This section determines the biaxial strain in the (0001) plane required for YAl2GaO6 (R32) to reach a minimum direct gap of 2.42 eV within 0.03 eV. All runs were performed in CP2K 2026.2 at the PBE level. Of all conceivable settings, runs are possible only at 0, +1, +2 and +3 %.

The first setting tested was +1 %, giving 2.64 eV.

The value exceeds the target, and with a single point the direction of change is unknown. A second calculation at +2 % gave 2.42 eV. With this result inside the tolerance, the search was concluded after two runs.